The question for MnO2 (Pnma) is at which biaxial strain in the (100) plane its density reaches 4.882 g/cm³, within 0.003 g/cm³. We answer it with PBEsol calculations in VASP 6.6.1. The choice is restricted to the settings we can actually run, which are 0, +0.75, +1.5 and +2.25 %.

Our first run is at +2.25 %. It comes out at 4.804 g/cm³.

So far the result is too low. We know that stretching a crystal usually lowers its density, so that points to +0.75 % as the next setting. It gives 4.882 g/cm³.

The search ends here, since this is within the tolerance. Total: two runs.